## Finding a crystal with a set minimum optical phonon frequency among crystals that contain lead

Using PBE+D3(BJ) in VASP, calculate the minimum optical phonon frequency of 11 crystals that contain lead one by one until one comes to 97.9 cm⁻¹ within 3.0 cm⁻¹.

Each candidate's mean atomic mass, known beforehand, is listed below.

```
candidate       mean atomic mass (u)
SiPbAs2 (R3m)                   96.3
SiPbN2 (R3m)                    65.8
SnPbBr6 (R3)                   100.7
SnPbP2 (P3m1)                   97.0
SnPbP2 (R3m)                    97.0
PbF4 (I4/mmm)                   56.6
TiPbBr6 (R3)                    91.8
PtPb2 (I4/mmm)                 203.2
SnPbI4 (P2/m)                  138.9
SnPbO2 (P4mm)                   89.5
SnPb3I8 (P2/m)                 146.3
```

Earlier results for crystals that contain lead show that those with a higher mean atomic mass mostly have a lower minimum optical phonon frequency. Used this to choose the next candidate.

Started with SnPbP2 (R3m). Its minimum optical phonon frequency comes out at 34.9 cm⁻¹. Going to a lower mean atomic mass because the value is too low: PbF4, mean atomic mass 56.6 u, result 108.7 cm⁻¹. The last two results, joined by a straight line, meet the target at a mean atomic mass of about 62.5 u. Of the remaining crystals, SiPbN2 (65.8 u) is closest. It gives 118.5 cm⁻¹. The result for SiPbN2 runs counter to the rule and away from the target, which shows the mean atomic mass is not all that matters. The search goes on. Going to a higher mean atomic mass because the value is too high: SnPbO2, mean atomic mass 89.5 u, result 97.2 cm⁻¹. This is the crystal sought (target 97.9 cm⁻¹). Search stopped after four runs.